Task: find the strain along [001] under uniaxial stress that brings the minimum direct gap of SiO2 (Pna2_1) to 5.905 eV. The result may deviate by 0.008 eV. We compute with RPBE in VASP. Before these calculations, the structures had been relaxed with PBEsol. The available settings are -0.8, 0, +0.8 and +1.6 %. No others can be used.

The first run is at 0 %. It gives 5.930 eV. The value lies above the target. The direction is not yet known. So we try -0.8 %, which gives 5.968 eV. The linear estimate from the last two runs is about +0.53 %. We run the nearest setting, +0.8 %. The result is 5.890 eV. The settings 0 % and +0.8 % are neighbours. The target 5.905 eV lies between their results. Neither result is within the tolerance. The closest is +0.8 %, with 5.890 eV. A straight line between the two results reaches the target at about +0.50 %.

Each run described above appears once in the next table. The rows follow the order of the calculations.

```
strain (%)  minimum direct gap (eV)
0                             5.930
-0.8                          5.968
0.8                           5.890
```